Here the question is which of 10 sulfur-doped crystals gives a maximum gap near the Fermi level of 2.5 eV. A deviation of 0.1 eV is allowed. The maximum gap near the Fermi level is calculated candidate by candidate, using r2SCAN in the unnamed plane-wave code.

Earlier calculations give the change in volume per atom of each candidate. The table lists them.

| candidate | crystal structure | defect | change in volume (%) |
|---|---|---|---|
| GaAs | wurtzite | S-doped, cell of 48 atoms | 0.41 |
| GaCdSbSe | R3m | S-doped, cell of 52 atoms | −0.56 |
| BaAl2O4 | P6_322 | S-doped, cell of 42 atoms | 4.40 |
| Ba3SrTa2O9 | P6_3/m | S-doped, cell of 30 atoms | 1.80 |
| Al5GaAs6 | Pmm2 | S-doped, cell of 48 atoms | −0.43 |
| TiO2 | P4_2/mnm | S-doped, cell of 24 atoms | 7.91 |
| SrAl4O7 | C2/c | S-doped, cell of 24 atoms | 3.83 |
| ZnSnP2 | I-42d | S-doped, cell of 32 atoms | 0.75 |
| Al2InN3 | Cm | S-doped, cell of 36 atoms | 3.75 |
| Ca2Ga2O5 | Ima2 | S-doped, cell of 36 atoms | 4.58 |

Earlier results cover sulfur-doped crystals. In them, the maximum gap near the Fermi level is mostly larger where the change in volume per atom is larger. This helps decide which candidate to try.

The first candidate is S-doped GaAs. Its maximum gap near the Fermi level comes out at 0.9 eV. Too low. The next candidate needs a larger change in volume per atom. That is S-doped Al2InN3, at 3.75 %. Its result is 1.9 eV. The value is too low. The next crystal, S-doped Ca2Ga2O5, has a larger change in volume per atom: 4.58 %. It gives 2.5 eV. The value lies within the tolerance. The crystal we wanted has been found.